**Finding a crystal with a target estimated Vickers hardness among crystals of four elements**

We want to find, among 11 crystals of four elements, one with an estimated Vickers hardness of 7.06 GPa (within 0.10 GPa). Each candidate is calculated in turn using r2SCAN in the unnamed plane-wave code.

The table below lists the mean nearest-neighbour distance of each candidate, as known from earlier calculations.

| candidate | mean nearest-neighbour distance (Å) |
|---|---|
| AlGa2In3P6 (P31m) | 2.4143 |
| GaInAsP (I2_12_12_1) | 2.4470 |
| In6Sb3AsP2 (Pmm2) | 2.6885 |
| Ga4SbAsP2 (Pm) | 2.4080 |
| AlIn2BP4 (Cm) | 2.2316 |
| B4SbAsP2 (Cm) | 2.0057 |
| Ga3InSbP3 (R3m) | 2.4460 |
| AlGaAsN (P222_1) | 2.0975 |
| AlIn2AsP2 (P3m1) | 2.4794 |
| AlGaInAs3 (P6_3mc) | 2.4866 |
| AlGaInAs3 (Cm) | 2.4813 |

To choose the next candidate, it helps that for crystals of four elements a larger mean nearest-neighbour distance has mostly gone with a lower estimated Vickers hardness in earlier results.

1. The first candidate is AlGaInAs3 (P6_3mc), with an estimated Vickers hardness of 5.72 GPa.
2. This is too low. Going to a smaller mean nearest-neighbour distance leads to AlGa2In3P6, at 2.4143 Å, which gives 6.31 GPa.
3. Too low, so the next choice is Ga4SbAsP2, whose mean nearest-neighbour distance is smaller at 2.4080 Å. The result is 7.10 GPa.

This crystal matches the target within tolerance, which ends the search.